### Screening crystals with the rock-salt structure by elastic constant C44

The question is which of 10 crystals with the rock-salt structure has an elastic constant C44 of 25.8 GPa, within 3.0 GPa. We calculate the elastic constant C44 one candidate at a time with PBE in GPAW.

For each candidate, the mean nearest-neighbour distance from earlier calculations is listed below.

```
candidate,mean nearest-neighbour distance (Å)
HgO,2.464
MgO,2.127
InP,2.764
SrO,2.602
CaS,2.859
AgBr,2.922
CaO,2.419
AgCl,2.803
NaCl,2.839
BaO,2.800
```

Within crystals with the rock-salt structure, the elastic constant C44 is mostly lower when the mean nearest-neighbour distance is larger, based on earlier results. We lean on that here. First up is NaCl, with an elastic constant C44 of 12.4 GPa. The result is below target, so a smaller mean nearest-neighbour distance is called for. InP has 2.764 Å and comes out at 27.9 GPa. This crystal fits the requirement, which wraps up the search after two runs.